# Finding the strain along [001] under uniaxial stress that gives SiGeSn2O8 (Cmmm) a chosen uniaxial stress

This entry seeks the strain along [001] under uniaxial stress at which SiGeSn2O8 (Cmmm) has a uniaxial stress of -9.41 GPa. A deviation of 0.80 GPa is accepted. The runs use rigid-ion Morse in LAMMPS 22 Jul 2025. Each run must use one of the settings -2.4, -1.2, +1.2 and +2.4 %.

Run one is at -1.2 %. It gives -4.30 GPa.

The value so far is too high. It is known that more stretching needs more tensile stress. The next setting is chosen on the side this points to. That setting is -2.4 %. It gives -8.92 GPa. The tolerance is met. The search is complete after two runs.